Among 12 crystals that contain copper, a crystal is sought whose density equals 3.84 g/cm³, within 0.20 g/cm³. Each candidate is calculated in turn with SevenNet-l3i5 in SevenNet.

Known values of the mean atomic mass for all candidates appear in the table below.

| candidate | mean atomic mass (u) |
|---|---|
| TiCoCuPt (Pmmm) | 91 |
| FeCu3S4 (P-43m) | 47 |
| NiCu5 (C2/m) | 63 |
| Al8CuPtRu6 (Pmmm) | 68 |
| VFeCu2Sb2 (P4mm) | 80 |
| CoNi3Cu8 (Pm-3m) | 62 |
| Cu2ZnSnS4 (I-4) | 55 |
| Cu2Se (Cmcm) | 69 |
| LiAl4Cu3O8 (C2) | 27 |
| CuI (zinc blende) | 95 |
| BaCuSnSe4 (I4mm) | 91 |
| Al6CoCu2Ag (P3m1) | 46 |

Guided by earlier results for crystals that contain copper, in which a higher mean atomic mass mostly came with a higher density, the search picks its candidates accordingly.

Calculation begins with BaCuSnSe4, which gives 5.42 g/cm³.

Because the last result is too high, VFeCu2Sb2 is chosen next for its lower mean atomic mass, 80 u. It yields 8.13 g/cm³.

The result for VFeCu2Sb2 moved away from the target, against the rule of thumb, so the mean atomic mass is not all that determines the outcome. The search continues. Since the result exceeds the target, the next candidate is Al6CoCu2Ag, with a lower mean atomic mass of 46 u. Its result is 4.91 g/cm³.

According to a linear estimate from the last two results, the target corresponds to a mean atomic mass of about 35 u. The nearest remaining candidate is LiAl4Cu3O8, at 27 u, which yields 3.84 g/cm³.

With this value inside the tolerance, the search is complete after four runs.